**Searching crystals of space group Cmcm for a target Debye temperature**

Among 15 crystals of space group Cmcm, the workflow searches for one with a Debye temperature of 164.88 K within 10.00 K. The Debye temperature is obtained from PBEsol calculations in VASP, one candidate at a time.

Earlier calculations provide the volume per atom for every candidate, as shown in the following table.

| candidate | volume per atom (Å³) |
|---|---|
| K2NiAs2 | 25.7 |
| HfPt | 18.2 |
| Ag2Se | 21.7 |
| HfAl | 18.5 |
| BiCN2F | 12.6 |
| Na2SnO3 | 14.8 |
| KCuS2 | 28.6 |
| Ti3Ru | 15.1 |
| K2AgP | 27.4 |
| LaPd | 24.5 |
| K2AuP | 27.3 |
| MgTeO4 | 13.3 |
| Li4SnO4 | 10.5 |
| BaSn | 38.1 |
| NbSi | 15.1 |

In earlier results for crystals of space group Cmcm, the Debye temperature mostly falls as the volume per atom rises, so that a larger volume per atom goes with a lower Debye temperature. The candidates are chosen accordingly.

The first calculation is for BiCN2F. Its Debye temperature comes out as 343.22 K.

The last result exceeds the target, so LaPd is calculated next, with a larger volume per atom of 24.5 Å³. It gives 177.73 K.

By a straight line through the two latest results, the target lies near a volume per atom of 25.4 Å³. So next is K2NiAs2, at 25.7 Å³: 211.73 K.

The result for K2NiAs2 moved away from the target, against the rule of thumb, so the volume per atom is not all that decides the outcome. The search continues. Because the value is too high, the search turns to KCuS2, which has a larger volume per atom (28.6 Å³). The calculation gives 193.88 K.

The result is above the target. The search therefore moves to a crystal with a larger volume per atom, BaSn (38.1 Å³), which gives 169.02 K.

This value matches 164.88 K within the tolerance, so this crystal is the one that was looked for.